At which pressure does the density of Si3Ge2SnC2 (Pm) come to 5.36 g/cm³, within 0.04 g/cm³? We answer this with calculations using r2SCAN in VASP. We restrict the calculations to the settings 0, 5, 10, 15 and 20 GPa, since the setup admits no others.

The first run, at 0 GPa, gives 4.94 g/cm³.

The current value is too low. Since pressure raises the density, the search moves to 10 GPa, which gives 5.35 g/cm³. With 5.35 g/cm³ at 10 GPa, we reach the target of 5.36 g/cm³. We stop after two runs.